Here we search for the biaxial strain in the (010) plane that gives Hf2TiN3 (Immm) a volume per atom of 11.308 Å³, within 0.060 Å³, using PET-MAD-S 1.6 in UPET 0.3.1. The choice is limited to -3, -1.5, 0, +1.5 and +3 %, the only settings at which runs can be made.

The first run, at -1.5 %, gives 10.730 Å³. Because stretching a crystal usually gives it more volume, a value that is too low points to 0 %. That run gives 11.004 Å³.

A linear estimate from the last two runs points to about +1.7 %, so we run at +1.5 %, the closest setting, and get 11.284 Å³. This is within the tolerance, so the search stops here.